# Finding the biaxial strain in the (0001) plane at which Cu6Pt (R-3m) reaches a target volume per atom

I looked for the biaxial strain in the (0001) plane that brings the volume per atom of Cu6Pt (R-3m) to 11.805 Å³, within 0.020 Å³, using PBEsol in VASP and trying one setting after another. I should add that I can only run the calculations at -3, -2, -1 and 0 % and at nothing in between.

The first setting was 0 %, with a result of 12.106 Å³. The value so far was too high, and since stretching a crystal usually gives it more volume, the next setting had to lie on the side that corrects this. I chose −1 %, which gave 11.962 Å³. A linear estimate from the last two runs gives roughly −2.1 %, and since −2 % is the nearest available setting, I ran that and obtained 11.814 Å³. Since this lies within the tolerance, the search was complete after three runs.